Finding the strain along [100] under uniaxial stress that gives AlCu2Pt (C2/m) a target mean nearest-neighbour distance

For AlCu2Pt (C2/m), we search for the strain along [100] under uniaxial stress that gives a mean nearest-neighbour distance of 2.5975 Å within 0.0007 Å, using PBE in GPAW. For this question, the data set offers runs at -2, -1, 0, +1 and +2 % and nowhere else.

A first run at 0 % returns 2.5932 Å. That is too low, and one run does not show which way to go, so a second run follows at +1 %. It gives 2.5898 Å. A straight line through the last two runs reaches the target at about −1.3 %. The nearest available setting is −1 %, which gives 2.5972 Å. This lies within the tolerance, so the search stops.